To establish the share of Fe replaced by Co at which the volume per atom of TiVMnFe (P4mm) equaled 11.920 Å³ to within 0.006 Å³, a series of PBEsol calculations was run in VASP 6.6.1. Only the settings 0, 25, 50, 75 and 100 % were available for the calculations.

The search began at 75 %, which gave 11.977 Å³. With the value above the target and only one run available, the direction was unknown. A second run at 50 % gave 11.954 Å³. Continuing in the same direction beyond the last setting, a run at 0 % gave 11.897 Å³. A linear estimate based on the last two runs gave about 20 %, and the next calculation was made at the nearest setting, 25 %. It gave 11.918 Å³. This met the target of 11.920 Å³ within the tolerance, completing the search after four runs.